### Tuning the volume per atom of Hf3TiNb2N6 (P-3m1) by biaxial strain in the (0001) plane

The aim is to find the biaxial strain in the (0001) plane that brings the volume per atom of Hf3TiNb2N6 (P-3m1) to 11.23 Å³, within 0.01 Å³. Each run is a PET-OMat-S calculation in UPET 0.3.1. For reference, the available settings are -0.75, 0, +0.75 and +1.5 %, and no others.

The first run, at 0 %, gives 11.15 Å³. So far the result is too low, and stretching a crystal usually gives it more volume. The search therefore continues with +0.75 %, and the value becomes 11.23 Å³. The value is now close enough to 11.23 Å³, and the search ends after two runs.